**Picking one of the crystals of four elements by its effective electron mass**

Task: among 15 crystals of four elements, locate one whose effective electron mass lies within 0.030 mₑ of 0.819 mₑ. Each candidate gets its own PBEsol calculation in SIESTA 5.4.2. Before these calculations, another method, HSE06, relaxes the crystal structures.

Earlier calculations give the minimum direct gap for each candidate, listed in the table below.

| candidate | minimum direct gap (eV) |
|---|---|
| Ba2TaAlO6 (Fm-3m) | 3.561 |
| GaAg2BS4 (I-4) | 1.889 |
| BaCaSnO4 (Cmc2_1) | 2.749 |
| ScAgSeS (R3m) | 1.547 |
| ScTaPb2O6 (I4/m) | 2.371 |
| MgAg2SiTe4 (I-4) | 0.970 |
| MgZn2CdS4 (I-42m) | 2.096 |
| BaSnPbO4 (Cmc2_1) | 2.957 |
| InAg2BS4 (I-4) | 1.434 |
| Al4Sb2AsP (Cm) | 1.011 |
| CdAg2SiTe4 (I-42m) | 0.301 |
| Sc2In2P3F3 (C2) | 0.551 |
| ZnAg2SiTe4 (I-4) | 0.717 |
| Zn4CdSe3S2 (R3m) | 1.310 |
| ScTaPb2O6 (P2_1/c) | 2.517 |

Within crystals of four elements, earlier results show that a larger minimum direct gap mostly means a larger effective electron mass. The search relies on this rule for these crystals only.

1. We start with BaSnPbO4 and get 0.507 mₑ.
2. Since the value is too low, we try Ba2TaAlO6, which has a larger minimum direct gap (3.561 eV). Result: 0.808 mₑ.

That settles it. This crystal is the one sought, found after two runs.